Of 12 crystals that contain gallium, the aim was to identify one with a band gap of 2.8 eV, to within 0.1 eV. The band gap was obtained with rVV10 in VASP 6.6.1, candidate by candidate. Relaxation of the crystal structures had been carried out beforehand with r2SCAN. For all candidates, the mean atomic mass had already been established. It is listed below.

```
candidate            mean atomic mass (u)
GaCuO2 (R-3m)                        41.3
Sc2AlGaO6 (P-6m2)                    28.3
Ga3AlAs4 (Amm2)                      67.0
Nb3Ga (Pm-3n)                        87.1
BaGaSn4 (P3m1)                      113.6
Al2GaIn2Sb5 (R3m)                    96.2
AlGa3P4 (Amm2)                       45.0
Zr10AlGaSn6 (P-31m)                  95.6
ScGaO3 (Cm)                          32.5
MgGaInO4 (R3m)                       39.0
Ga2InAg3S6 (C2/m)                    64.2
AgGaS2 (R-3m)                        60.4
```

For crystals that contain gallium, a higher mean atomic mass had mostly coincided with a smaller band gap in earlier results, so candidates were selected with this in mind.

1. For the first candidate, MgGaInO4, the calculation gave a band gap of 2.1 eV.
2. The value fell short of the target, and Sc2AlGaO6, whose mean atomic mass of 28.3 u was lower, was calculated next. It gave 3.1 eV.
3. The last two results, joined by a straight line, pointed to a mean atomic mass of about 31.5 u. The nearest remaining candidate, ScGaO3 with 32.5 u, gave 2.8 eV.

It was thus the crystal the search had aimed at, and no further candidates were examined.